For SiC (P3m1), the question is which strain along [0001] under uniaxial stress gives a volume per atom of 10.160 Å³, within 0.010 Å³. Calculations with PBEsol, run in VASP 6.6.1, are used to answer it. Calculations are available only at the following settings: -3.6, -2.4, -1.2 and 0 %.

We begin at 0 %, where the calculation gives 10.351 Å³.

The value so far is too high. Since stretching a crystal usually gives it more volume, the next setting to try is -2.4 %, which gives 10.154 Å³. Since this lies within the tolerance, the search is finished.